## Search among crystals that contain gallium for a target minimum direct gap

The search covers 11 crystals that contain gallium, with a target minimum direct gap of 1.4 eV and a tolerance of 0.1 eV. Calculations are made with PBE+D3 in SIESTA, one candidate at a time.

The table below lists the mean nearest-neighbour distance of every candidate, as obtained in earlier calculations.

| candidate | mean nearest-neighbour distance (Å) |
|---|---|
| AlGaIn2P4 (Cm) | 2.43 |
| LaGaO3 (R-3c) | 2.08 |
| GaCuO2 (P6_3/mmc) | 1.91 |
| GaP (wurtzite) | 2.38 |
| AlGa4SbAs4 (I-4m2) | 2.51 |
| Ga2S3 (Cc) | 2.28 |
| AlGaSbP (P3m1) | 2.47 |
| AlGa2InP4 (P3m1) | 2.41 |
| Ga2TeSe (R3m) | 2.53 |
| Al7GaP8 (R3m) | 2.38 |
| Ga3InAsP3 (Amm2) | 2.42 |

For crystals that contain gallium, earlier calculations indicate that the minimum direct gap is mostly smaller where the mean nearest-neighbour distance is larger. Candidates are selected with this in mind. The first candidate is AlGa4SbAs4, with a minimum direct gap of 0.3 eV. Since the value is too low, Ga2S3 is calculated next for its smaller mean nearest-neighbour distance of 2.28 Å. The result is 1.7 eV. This is too high, so a crystal with a larger mean nearest-neighbour distance is taken next: GaP, with 2.38 Å. It gives 1.4 eV. This crystal is therefore the one that was sought, and the search ends.